Looking through crystals of space group R3m for the right band gap

Among 13 crystals of space group R3m, I looked for one with a band gap of 0.88 eV, within 0.05 eV, calculating one at a time with vdW-DF-C09 in SIESTA 5.4.2. These calculations start from structures that had already been relaxed with PBEsol. Each candidate's mean atomic mass was known in advance:

| candidate | mean atomic mass (u) |
|---|---|
| Cd5Te4S | 110 |
| AlBP2 | 25 |
| TiSi6C7 | 21 |
| ZnSiBiAs | 94 |
| Ge3Sn | 84 |
| TaVSiC | 68 |
| MgPbSeC | 81 |
| Si2Ge3 | 55 |
| NiCu2Ag | 73 |
| AlInP2 | 51 |
| GaAlP2 | 40 |
| ZrVSiC | 46 |
| Zn2CdHgTe4 | 119 |

Earlier results for crystals of space group R3m show that those with a higher mean atomic mass mostly have a smaller band gap, so I used that to guide the choice.

AlBP2 came first and gave 0.41 eV. Since the result was too low, I moved to a crystal with a lower mean atomic mass, TiSi6C7 (21 u), and got 0.87 eV. That puts it within the tolerance, so I stopped the search with this crystal.